Biaxial strain in the (001) plane required for a given in-plane stress of Fe7Co6Ni (P2/m)

The biaxial strain in the (001) plane is sought at which Fe7Co6Ni (P2/m) has an in-plane stress of 2.222 GPa, with a tolerance of 0.200 GPa. Calculations with MEAM in LAMMPS 22 Jul 2025 decide the question. Runs can be performed at -1, -0.5, +0.5 and +1 %, and at no other setting.

At -1 % the calculation yields -1.993 GPa.

The current result is too low, and more stretching needs more tensile stress. The search therefore moves to +0.5 %. Result: 1.053 GPa.

From the last two runs a linear estimate gives about +1.08 %, so the next run is at +1 %, the nearest setting to it. It returns 2.147 GPa.

The tolerance is met, and no further runs are needed. The search took three runs.